Exercise: the in-plane stress of Cu2AgSn (P-6m2) as a function of the biaxial strain in the (0001) plane

Suppose we need Cu2AgSn (P-6m2) with an in-plane stress of 1.613 GPa, within 0.200 GPa. Which biaxial strain in the (0001) plane achieves this? Calculations with PET-OMAD-S in UPET will tell. Calculations are available only at the following settings: -1.6, -0.8, +0.8 and +1.6 %.

At −1.6 %, the first result is −1.969 GPa. Recall that more stretching needs more tensile stress. The value so far being too low, the next run takes +0.8 %, and the result is 1.058 GPa. Next, a straight line through the two latest points suggests about +1.24 %. The nearest available choice, +1.6 %, yields 1.552 GPa. Since this result is within the tolerance of the target, no further run is needed.